# Worked solution: a target maximum zone-centre phonon frequency without LO shift among crystals of space group Cmmm

I search 15 crystals of space group Cmmm for a maximum zone-centre phonon frequency without LO shift of 902.4 cm⁻¹, allowing 20.0 cm⁻¹. One candidate at a time, I compute the maximum zone-centre phonon frequency without LO shift with HSE06 in the unnamed plane-wave code. From earlier calculations, the candidates have the following volumes per atom.

```
candidate  volume per atom (Å³)
Ta2CuRu                    15.3
Al3Pt5                     14.5
ScWO4                      11.5
Sb4TeSO4                   17.2
AlWO4                       9.8
HfW2N                      14.6
Al7Ru                      15.1
Hf2NbN                     16.4
Ta2S5                      24.9
La4TeSO4                   21.1
ZrHf2N                     17.7
Al7Ag                      16.5
IrRuO4                     10.3
Al3Au5                     16.5
AlMoO4                      9.7
```

In earlier results for crystals of space group Cmmm, the maximum zone-centre phonon frequency without LO shift is mostly lower when the volume per atom is larger. This tells me which candidate to try.

1. For Sb4TeSO4, my first candidate, I obtain 450.0 cm⁻¹.
2. The result is below the target. Next I try AlMoO4, whose volume per atom is smaller (9.7 Å³), and obtain 886.0 cm⁻¹.

With this I have found the crystal for the target of 902.4 cm⁻¹ after two runs.